A survey of crystals of space group Cm for a prescribed volume per atom

To find a crystal with a volume per atom of 21.693 Å³, within 0.600 Å³, among 12 crystals of space group Cm, the candidates are calculated successively with PBEsol in VASP.

The table below gives the mean atomic mass of every candidate, which is known in advance.

```
candidate    mean atomic mass (u)
Al5Ga2InN8                   31.3
Ti2FeSeO3                    39.8
Al2Ga4As5P                   61.5
Al3Sb2As                     66.6
K4AgAuBiSb                   99.0
MnHgSeS                      91.6
In4Cu5Sn                     89.6
Al5GaAs3P3                   43.5
GaSi11                       31.6
SbAs3Te5Se                  106.3
MgCd5S6                      64.9
Zn5CdTeSeS4                  64.5
```

Among crystals of space group Cm, a higher mean atomic mass has in earlier results mostly gone together with a larger volume per atom. The search draws on this tendency.

1. For MgCd5S6, the first candidate, the calculation yields 24.397 Å³.
2. Being too high, this value points to a crystal with a lower mean atomic mass. Zn5CdTeSeS4, with 64.5 u, is calculated next and gives 21.895 Å³.

This identifies the crystal sought, and the search concludes after two runs.